## Search over pressure for a target volume per atom in Ti2Ta3NbC6 (C2)

Using PBE in Quantum ESPRESSO 7.5, the pressure is varied until the volume per atom of Ti2Ta3NbC6 (C2) lies within 0.030 Å³ of 10.250 Å³. Runs are possible at 0, 5, 10 and 20 GPa only, so the answer has to be one of these settings.

With the setting at 0 GPa, the first result is 10.888 Å³. With the value too high, the choice of the next setting follows from the fact that pressure lowers the volume per atom. It is 10 GPa, with a result of 10.549 Å³.

Linear estimation from the last two runs gives about 18.8 GPa. At 20 GPa, the closest setting available, the result is 10.257 Å³. This is within the tolerance, and the search ends after three runs.